**Adjusting biaxial strain in the (0001) plane to set the strain normal to the plane of Si3Ge (R3m)**

The aim was a strain normal to the plane of -1.00 % for Si3Ge (R3m), with a tolerance of 0.10 %, reached by varying the biaxial strain in the (0001) plane. All runs were done in VASP at the PBE level. Runs were available for -3, -1.5, +1.5 and +3 %, and only for these.

The first run, at +1.5 %, gave -0.55 %. The value so far was too high. Because a crystal that is stretched in a plane usually gets thinner across it, the next run used +3 %, which gave -1.05 %. Since this met the target within the tolerance, the search was complete after two runs. Exactly -1.00 % corresponded to about +2.85 %, by interpolation between the runs.